Among 8 crystals of space group P3m1, we looked for a crystal with a band gap of 1.2 eV, within 0.1 eV. Each candidate was calculated separately with LDA in FLEUR. The crystal structures had been relaxed beforehand with PBEsol.

The table below gives the mean atomic mass of every candidate, which was known beforehand.

| candidate | mean atomic mass (u) |
|---|---|
| AlGa2SbP2 | 58.36 |
| Cd2TeSe | 107.85 |
| In3Sb2P | 103.16 |
| TiNbMoN3 | 46.46 |
| Al2SbP | 51.67 |
| Ca2PH | 28.03 |
| Si2GeC3 | 27.47 |
| ScAlGaN3 | 30.61 |

For crystals of space group P3m1, earlier results had shown that the mean atomic mass and the band gap mostly moved in opposite directions, with a higher mean atomic mass giving a smaller band gap. We relied on this when choosing.

We started with AlGa2SbP2, which gave 0.0 eV.

That was too low, so a crystal with a lower mean atomic mass came next: Si2GeC3, whose mean atomic mass was 27.47 u. It gave 1.3 eV.

That result matched 1.2 eV within the tolerance, so the search stopped after two runs.